This part records a search among 14 crystals that contain gallium for a band gap of 1.036 eV, within 0.080 eV. Each candidate was calculated on its own with r2SCAN+D3(BJ) in GPAW. The structures used here had already been relaxed with r2SCAN.

For all candidates the mean atomic mass was known beforehand, as listed here.

| candidate | mean atomic mass (u) |
|---|---|
| Ga2AsP (R3m) | 61.34 |
| Ga5As3P2 (Imm2) | 63.53 |
| Ga3AsN2 (P3m1) | 52.02 |
| Al6GaBP8 (P1) | 30.64 |
| Ga3AlAs4 (P3m1) | 66.98 |
| Ga2CdS4 (Ama2) | 54.30 |
| AlGa2P3 (P3m1) | 43.23 |
| GaN (zinc blende) | 41.87 |
| BaGa5 (P6/mmm) | 80.99 |
| Al2Ga4As3P3 (Pm) | 54.21 |
| AlGa2SbAs2 (I-4m2) | 73.01 |
| AlGa2In3P6 (Cm) | 58.06 |
| AlGa2In2As3P2 (Cm) | 68.28 |
| GaCuO2 (R-3m) | 41.32 |

The choice of candidates follows earlier results for crystals that contain gallium: there, those whose mean atomic mass is higher mostly have a band gap that is smaller.

1. For the first candidate, Ga2AsP, I obtained 1.500 eV.
2. Since the result was too high, the next candidate needed a higher mean atomic mass. I chose AlGa2SbAs2, with 73.01 u, and got 0.738 eV.
3. The last two results place the target at a mean atomic mass of about 68.45 u on a straight line. Nearest among the remaining crystals is AlGa2In2As3P2 (68.28 u), which gave 1.069 eV.

This crystal is the one I was looking for, so the search ends here.